For 13 crystals that contain oxygen, the aim was to find one with an elastic constant C11 of 356.99 GPa, within 6.00 GPa. The elastic constant C11 was obtained one candidate at a time, with SevenNet-l3i5 in SevenNet. Earlier calculations have already provided the volume per atom of every candidate. These values are listed here:

| candidate | structure | volume per atom (Å³) |
|---|---|---|
| CaGaO | P4/nmm | 16.17 |
| Ca6GeSnO2 | P4/mmm | 22.06 |
| LaTa2AgO7 | P4/mmm | 15.23 |
| Sr3MgNb2O9 | P-3m1 | 13.37 |
| YScAlBiO6 | R3 | 12.78 |
| La2TiPbO6 | R-3 | 15.46 |
| BaSnO3 | cubic perovskite | 14.69 |
| Ba2TaCoO6 | P4/mmm | 13.82 |
| ZrZnO3 | R3c | 12.19 |
| Sr3ZrNb2O9 | P-3m1 | 14.03 |
| HfO2 | P4_2/nmc | 11.25 |
| La2ScO2 | I4/mmm | 27.75 |
| ScIn3O6 | R3 | 12.94 |

The candidates were chosen with the help of earlier results for crystals that contain oxygen, in which a larger volume per atom mostly goes together with a lower elastic constant C11.

A value of 247.47 GPa was obtained for Sr3ZrNb2O9, the first candidate. Too low a result was obtained, and the next candidate, ZrZnO3, was picked for its smaller volume per atom of 12.19 Å³. Its result is 248.02 GPa. To bring the result up, HfO2 was taken next, as its volume per atom of 11.25 Å³ is smaller. It gave 355.02 GPa. With this value the target of 356.99 GPa is reached within the tolerance, and this crystal was taken as the answer after three runs.